# MgMn6Sn6 (P6/mmm): locating a target volume per atom as a function of share of Sn replaced by Ge

This search addresses the share of Sn replaced by Ge at which MgMn6Sn6 (P6/mmm) attains a volume per atom of 18.54 Å³ (tolerance 0.20 Å³), using VASP at the r2SCAN level. The accessible settings were limited to 0, 16.7, 50, 83.3 and 100 %, and no intermediate values were considered.

The first run, at 83.3 %, gives 15.01 Å³.
The result is too low. Since a single run does not indicate which direction to take, a further calculation at 100 % is made, yielding 14.31 Å³.
The last step went in the wrong direction, so 50 %, on the other side, is tried next, giving 16.53 Å³.
From a straight line through the two most recent results, the target is expected at about 5 %. At 0 %, the nearest available setting, 19.28 Å³ is obtained.
The target is estimated at roughly 13 % by a straight line through the last two points. The calculation is performed at the nearest available setting, 16.7 %, giving 18.66 Å³.
The result falls within the tolerance, and the search was terminated at this point.